At which pressure does the lattice parameter a of ZnSnO3 (C2/m) come to 12.9343 Å, within 0.0100 Å? The search answers this with PBE calculations in VASP. Calculations are available only at 0, 1.5, 3 and 6 GPa.

A first calculation at 0 GPa yields 13.0435 Å. A result that is too high calls for a change of setting. The change is chosen because pressure usually shortens the lattice parameters. 1.5 GPa is taken next. It yields 12.9813 Å. The last two runs define a straight line. It meets the target at about 2.6 GPa. The next run is at 3 GPa, the nearest available setting, and gives 12.9283 Å. This is within the tolerance. The search ends here.